For MnInO3 (P6_3/mmc), the biaxial strain in the (0001) plane is sought at which the maximum atomic spin moment equals 3.32 μB to within 0.01 μB. Each run uses PBEsol in GPAW. The available settings are limited to -2.4, -1.6, -0.8 and 0 %.

At 0 %, the first run yields 3.34 μB. With the extreme setting already giving too high a value, only settings in one direction are left to test. Next is -0.8 %, with a result of 3.32 μB. With this result inside the tolerance, the search is complete after two runs.